# Cs2Ge2I3Br3 (Pmmm): finding the pressure that gives the wanted density

This entry records a search over pressure for Cs2Ge2I3Br3 (Pmmm). The target is a density of 4.385 g/cm³, within 0.010 g/cm³, and each run is a MACE-MPA-0 calculation in MACE. The available runs cover 0, 0.5, 1 and 1.5 GPa and nothing in between.

My first calculation is at 1.5 GPa. It gives 4.579 g/cm³. At this point the value was too high, and it is known that pressure raises the density. Following that, I tried 1 GPa, which gave 4.488 g/cm³.

A straight line through the last two runs reaches the target at about 0.43 GPa. The nearest setting available is 0.5 GPa, which gives 4.392 g/cm³. That is close enough, so no further runs were needed.